The task: among 11 crystals that contain sulfur, find a crystal with an effective electron mass of 0.6 mₑ, within 0.1 mₑ. VASP 6.6.1 with PBE calculates one candidate after another. Earlier calculations give the band gap of each candidate, as the following table lists.

| candidate | structure | band gap (eV) |
|---|---|---|
| HgSbS2Cl | Pnma | 1.00 |
| MgZn3SeS3 | Pm | 1.93 |
| Mg3Zn3Se5S | Cm | 1.62 |
| MgCd5Te3Se2S | Cm | 0.53 |
| Cd4Te3S | P-43m | 0.50 |
| Pb8Te3Se3S2 | Pm | 0.75 |
| Zn2Cd2HgSe4S | Cm | 0.33 |
| Ga2Tl2SeS3 | Pm | 1.02 |
| Cd4TeS3 | P-43m | 0.66 |
| Si2Se3S | C2 | 2.46 |
| NaAg2SbS4 | I-42m | 0.68 |

Earlier results for crystals that contain sulfur show that those with a larger band gap mostly have a larger effective electron mass, and this guides the choice of the next candidate.

1. For Mg3Zn3Se5S, the first candidate, the calculated effective electron mass is 0.1 mₑ.
2. A larger band gap should raise the value, so we try Si2Se3S (2.46 eV) and find 0.6 mₑ.

With this result, the search has found the crystal it needs.